The share of Ge replaced by Si is sought at which the lattice parameter a of TiCo6Ge6 (P6/mmm) comes to 4.95 Å (tolerance 0.01 Å). Method: PBEsol in VASP. Only the settings 0, 33.3, 50, 83.3 and 100 % are available for runs.

At 100 %: 4.81 Å.

Since the first run, at an end setting, already gave a value that is too low, only one side is left. Next: 83.3 %, giving 4.83 Å.

Not far enough yet. Further on, at 50 %, the result is 4.88 Å.

A linear estimate puts the target at about 3 %, so 0 % is next and gives 4.95 Å.

The result is close enough to 4.95 Å, so the search is complete after four runs.